### Screening crystals that contain mercury by density

The question for this part of the work was which of 10 crystals that contain mercury reaches a density of 4.85 g/cm³, within 0.20 g/cm³. We answered it with r2SCAN calculations in VASP, one candidate after another. The table below gives the mean atomic mass of each candidate, which was known before the search began.

\begin{tabular}{lr}
\hline
candidate & mean atomic mass (u) \\
\hline
Cd5Hg3SeS7 (P3m1) & 92 \\
HgBi2O6 (P4\_2/mnm) & 79 \\
MgCd6Hg5Te6S6 (P31m) & 111 \\
NaAlHg2S4 (I-42m) & 72 \\
KLiHgTe2 (I-4m2) & 100 \\
AlAgHg2S4 (I-42m) & 83 \\
AlHg2 (I4/mmm) & 143 \\
Hg2PbTe2S (P3m1) & 149 \\
BaHgO2 (R-3m) & 92 \\
MgHgS2 (I-42d) & 72 \\
\hline
\end{tabular}

Earlier results for crystals that contain mercury show that those with a higher mean atomic mass mostly also have a higher density, and this was used to guide the choice of candidates. For MgCd6Hg5Te6S6, the first candidate, the density turned out to be 6.09 g/cm³. This is too high, so we turned next to a crystal with a lower mean atomic mass, namely BaHgO2, whose mean atomic mass is 92 u. It gave 6.42 g/cm³. With BaHgO2, the result moved away from the target instead of toward it, a reminder that the mean atomic mass does not decide everything. The search continued. Since the value lay above the target, the next candidate was NaAlHg2S4, which has a lower mean atomic mass of 72 u, and its calculation returned 4.96 g/cm³. This is the crystal that was sought, so the search ended here after three runs.